Among 9 crystals that contain chlorine, which one comes to a volume per atom of 37.1 Å³, within 0.4 Å³? To find out, PBEsol calculations are run in Quantum ESPRESSO, one crystal at a time.

Below, the candidates are listed with their known mean atomic masses.

```
candidate,structure,mean atomic mass (u)
Cs2InAgCl6,Fm-3m,70
RbCl,rock salt,60
Cs2MnTlCl6,Fm-3m,74
La2Br3Cl3,P-6,78
BiCl3,ReO3 type,79
CsPbBrCl2,P4/mmm,98
Rb4BrCl3,Pm-3m,66
Ca4Cl5F3,P-43m,33
CsRbSCl6,P4_2/mmc,51
```

The choice is guided by a trend seen earlier for crystals that contain chlorine. Those with a higher mean atomic mass mostly show a larger volume per atom.

For Cs2MnTlCl6, the first candidate, the result is 29.4 Å³. That is below the target, so the next candidate has a higher mean atomic mass: CsPbBrCl2, at 98 u. It gives 37.1 Å³. That matches the target 37.1 Å³ within the tolerance, and the search ends after two runs.